## Finding the biaxial strain in the (001) plane at which ZrCo2SnH6 (Amm2) reaches a target strain normal to the plane

For ZrCo2SnH6 (Amm2), we look for the biaxial strain in the (001) plane that brings the strain normal to the plane to −1.511 %, allowing a deviation of 0.200 %, and we do so by running PBEsol calculations in VASP 6.6.1. The calculations, however, can be carried out only at -1.6, -0.8, +0.8 and +1.6 %, so any answer has to come from among these settings.

At +0.8 %, the first calculation gives a value of −0.769 %. So far the result is too high. Physics tells us that a crystal that is stretched in a plane usually gets thinner across it, and following that hint we move to +1.6 %, where the value comes out at −1.543 %. Since this is within the tolerance of the target, the search ends at this point. To reach exactly −1.511 %, interpolation between the runs indicates a setting of about +1.567 %.